For CdSe (wurtzite) I looked for the thickness of a film with (10-10) faces that gives a band gap of 1.809 eV, accepting a deviation of up to 0.040 eV. The calculations were done with HSE06@PBE in GPAW. Structural relaxation was done separately, with PBEsol, before the calculations reported here. For this check, calculations are possible at 3.7, 7.5, 11.2 and 14.9 Å only, and I cannot add intermediate settings.

At 3.7 Å the result is 2.529 eV. The first run was at the end of the setting range, and its value was too high. With only one direction left, I moved to 7.5 Å, which gave 2.104 eV. That step went the right way but not far enough, so I moved on to 11.2 Å. It gives 1.923 eV. Closer, but still short of the target. Going further, to 14.9 Å, gives 1.805 eV. This is close enough to the target of 1.809 eV, and the search ends after four runs.